Which pressure gives AlInP2 (R3m) a lattice parameter a of 4.0549 Å, within 0.0020 Å? We find out by calculation with MACE-MPA-0 in MACE. Runs are available only at 0, 0.5, 1 and 2 GPa.

The search starts at 2 GPa, which gives 4.0243 Å. So far the value is too low. We know that pressure usually shortens the lattice parameters. The search therefore moves to 0.5 GPa. The result is 4.0470 Å. A linear estimate from the last two runs points to about -0.02 GPa. The closest setting we can use is 0 GPa. The result there is 4.0550 Å. The result is close enough to 4.0549 Å. The search is complete after three runs.